**A target volume per atom among crystals that contain nitrogen**

The target is a volume per atom of 12.4 Å³ with a tolerance of 0.4 Å³, among 11 crystals that contain nitrogen. Calculations use PBE+D3 in CP2K 2026.2, one candidate at a time. Known values of mean atomic mass for all candidates:

\begin{tabular}{lrr}
\hline
candidate & structure & mean atomic mass (u) \\
\hline
Zn2NCl & R3m & 45 \\
MgGeN2 & Pna2\_1 & 31 \\
La5AsN4 & C2/m & 83 \\
Cd4SbBr2N & I-4m2 & 93 \\
Al6GaN7 & R3m & 24 \\
Al4PN3 & R3m & 23 \\
Ga4In2As3N3 & Cm & 65 \\
AlB5N6 & P-62m & 14 \\
Al2B2AsN3 & Pmm2 & 24 \\
CuCSN & R3m & 30 \\
Al2SbP2N & I-4m2 & 42 \\
\hline
\end{tabular}

The choice follows a trend from earlier results for crystals that contain nitrogen: where the mean atomic mass is higher, the volume per atom is mostly larger as well. We begin with Al2SbP2N. Its volume per atom comes out as 18.4 Å³. The value is too high. Moving to a lower mean atomic mass, we take AlB5N6, whose mean atomic mass is 14 u, and obtain 9.9 Å³. A straight line through the last two results puts the target at a mean atomic mass of about 22 u. Of the remaining candidates, Al4PN3 comes nearest (23 u) and gives 12.4 Å³. This is the crystal the search was looking for. It took three runs.